## Which biaxial strain in the (100) plane gives MgWO4 (P2/c) the wanted volume per atom

The task was to set the biaxial strain in the (100) plane so that MgWO4 (P2/c) had a volume per atom of 11.049 Å³, within 0.010 Å³. Calculations with PBEsol in VASP 6.6.1 answered it. We could run the calculations at -0.8, 0, +0.8 and +1.6 % and at no other settings.

First we tried 0 %. That gave 10.952 Å³.

So far the result was too low. It is known that stretching a crystal usually gives it more volume. That pointed to +0.8 % as the next setting. The run gave 11.046 Å³. The result was close enough to the target of 11.049 Å³. The search ended after two runs.